We sought the strain along a shortest lattice vector under uniaxial stress at which the band gap of Sb4Te2SeS3 (single layer) reaches 0.536 eV, within 0.007 eV, using PW91 calculations in GPAW 26.7.0. Prior to these calculations, the geometries were optimised with PBEsol. Runs are available at 0, +1, +2 and +4 % and at no other settings.

At 0 %, the calculated value is 0.667 eV. Since the first run was made at an extreme setting and the value obtained was too high, the remaining settings all lie on one side. Of these, +2 % is the next, and it gives 0.616 eV. A straight line through the last two runs reaches the target at about +5.1 %. The nearest available setting is +4 %, which gives 0.534 eV. With 0.534 eV at +4 %, the target of 0.536 eV is reached. The search took three runs.